A crystal with an elastic constant C33 of 55.66 GPa, within 10.00 GPa, was searched for among 17 crystals that contain indium. To this end, the elastic constant C33 was computed with VASP 6.6.1, using PBEsol, for one candidate at a time. The mean nearest-neighbour distance of each candidate, as known from earlier calculations, is listed in the following table.

| candidate | structure | mean nearest-neighbour distance (Å) |
|---|---|---|
| In3CuP2Te2 | P-4m2 | 2.555 |
| InNi3 | I4/mmm | 2.577 |
| InAuS2 | R-3m | 2.353 |
| Sc2InCuO4 | P-6m2 | 2.017 |
| InCdAsTe | R3m | 2.668 |
| In4NiAg | P4/mmm | 2.693 |
| InCuPb2 | P4/mmm | 3.191 |
| LuIn2Si | P4/mmm | 2.984 |
| GaInN2 | R-3m | 2.189 |
| AlIn2P2N | P3m1 | 2.278 |
| InNi2Cu | P4/mmm | 2.597 |
| LiIn2AgSe4 | I-4 | 2.558 |
| Sc2GaInN4 | R-3m | 2.216 |
| In3AsP2 | P3m1 | 2.559 |
| GaIn2Sb2As | P3m1 | 2.651 |
| GaIn2As3 | I-4m2 | 2.555 |
| InSn | NiAs type | 3.060 |

For crystals that contain indium, earlier results indicate that the elastic constant C33 is mostly lower when the mean nearest-neighbour distance is larger. This relation was applied in selecting the candidates.

For InNi2Cu, the first candidate, the elastic constant C33 was calculated as 213.39 GPa. The result lay above the target. Accordingly, a candidate with a larger mean nearest-neighbour distance was selected, namely LuIn2Si (2.984 Å), which gave 100.90 GPa. A straight line through the last two results put the target at a mean nearest-neighbour distance of about 3.140 Å. Of the candidates left, InCuPb2 came nearest, at 3.191 Å, and gave 65.40 GPa. Since this result lies within the tolerance, the search was concluded with this crystal.